We run LAMMPS with EAM at several values of the pressure until the change in volume per atom of Cu5W (P6_322) lies within 0.30 % of −2.80 %. We restrict the calculations to the settings 3, 6, 9 and 12 GPa, since the setup admits no others.

We start at 9 GPa and obtain −6.47 %. The result falls short of the target. We test 12 GPa to learn which way the value moves and get −7.95 %. From a linear estimate through the last two points, the target lies at about 1.6 GPa. At the nearest setting, 3 GPa, we find −2.65 %. That meets the tolerance, so no further run is needed.